Using Stillinger-Weber in LAMMPS, the biaxial strain in the (0001) plane is varied until the volume per atom of ZnHg7Te5Se3 (R3m) lies within 0.1 Å³ of 31.6 Å³. Runs are possible at 0, +0.75, +1.5 and +2.25 % only, so the answer has to be one of these settings.

With the setting at +0.75 %, the first result is 31.1 Å³.

It is known that stretching a crystal usually gives it more volume. With the current value too low, this points to +1.5 %, and the result there is 31.3 Å³.

Linear estimation from the last two runs gives about +2.63 %. At +2.25 %, the closest setting available, the result is 31.6 Å³.

Here the target of 31.6 Å³ is met within the tolerance, after three runs in total.

For reference, each run described above appears in the following table, in order of execution.

```
strain (%)  volume per atom (Å³)
0.75                        31.1
1.5                         31.3
2.25                        31.6
```